Which of 12 crystals of two elements has a maximum zone-centre phonon frequency without LO shift of 169.9 cm⁻¹, within 20.0 cm⁻¹? We calculate maximum zone-centre phonon frequency without LO shift for one candidate at a time, at the LDA level with VASP. Previously calculated values of the volume per atom for all candidates are collected in the table that follows.

```
candidate    structure  volume per atom (Å³)
HfCo2      cubic Laves                  12.5
HfO2            Pca2_1                  10.7
SnC        zinc blende                  15.6
TaSi          P6_3/mmc                  20.1
Cu2O             Pn-3m                  12.2
AlW3             Pm-3n                  14.9
ZnO           P4_2/mnm                  12.0
MoC          rock salt                  10.1
CaTe         rock salt                  30.1
K2Se3           Cmc2_1                  27.3
Nb3Mo            Fm-3m                  16.5
Si3Ge             P2/m                  20.3
```

Among crystals of two elements, a larger volume per atom has mostly gone with a lower maximum zone-centre phonon frequency without LO shift in earlier results. The choice of candidates follows this trend. Starting with TaSi yields 471.4 cm⁻¹. Next is CaTe, whose volume per atom of 30.1 Å³ is larger. Its result is 170.8 cm⁻¹. Matching the target of 169.9 cm⁻¹, this crystal is the one sought, found after two runs.